Change in volume per atom screening across point defects in crystals that contain oxygen

Which of these 13 point defects in crystals that contain oxygen reaches a change in volume per atom of 2.47 %, to within 0.20 %? Candidates were calculated one by one, PBEsol in the unnamed code. For reference, here is the distance to the site's neighbours of every candidate, taken from earlier calculations:

```
candidate   crystal structure                      defect  mean distance to neighbours (Å)
BaAl2O4                P6_322                    8.33% Pb                           2.1314
Mg3Zn2O5                 R-3m                     6.67% F                           2.2541
ZnO                  wurtzite                    6.25% Al                           1.8001
HfWO5                      Pm   N-doped, cell of 28 atoms                           1.7774
Mg5Zn2O7                 C2/m  In-doped, cell of 42 atoms                           2.2104
Ba2TiRuO6               Fm-3m  Zr-doped, cell of 40 atoms                           2.0508
TiNiO3                    R-3  Cr-doped, cell of 40 atoms                           1.9827
GaInO3                    R3c                    12.5% Zn                           2.0952
VO2                  P4_2/mnm   C-doped, cell of 24 atoms                           1.8848
SrSnO3                   Imma  Ge-doped, cell of 30 atoms                           1.9384
ScVO4                  I4_1/a  Cd-doped, cell of 24 atoms                           2.3093
MgCdSn2O6                  R3  Al-doped, cell of 40 atoms                           1.9558
In2Ag3BiO6               C2/m  Sn-doped, cell of 36 atoms                           2.1129
```

Earlier results for point defects in crystals that contain oxygen show that those with a larger distance to the site's neighbours mostly have a larger change in volume per atom. That guides the choice here.

The calculated change in volume per atom of GaInO3 with 12.5% Zn, the first candidate, is 0.69 %. Since the value is too low, a larger distance to the site's neighbours is needed. In-doped Mg5Zn2O7, with 2.2104 Å, gives 3.14 %. Linear estimate from the last two points: distance to the site's neighbours about 2.1789 Å. Nearest candidate left: BaAl2O4 with 8.33% Pb at 2.1314 Å. Result: 2.37 %. BaAl2O4 with 8.33% Pb is on target at 2.37 %. That took three runs.